Target minimum direct gap of Zr2SiGeO8 (I-4): scan over strain along [110] under uniaxial stress

This search looked for the strain along [110] under uniaxial stress at which Zr2SiGeO8 (I-4) had a minimum direct gap of 6.249 eV, within 0.010 eV. All runs used HSE06@PBE in GPAW. All structures used here had first been relaxed with PBE. The available settings were -2.4, -1.2, 0, +1.2 and +2.4 %, and no runs were made at other values.

The search began with a run at 0 % and a result of 6.202 eV.

Because the value was too low and one run could not tell the direction, the next run was placed at −1.2 %. It gave 6.244 eV.

That result was close enough to 6.249 eV, so the search stopped after two runs.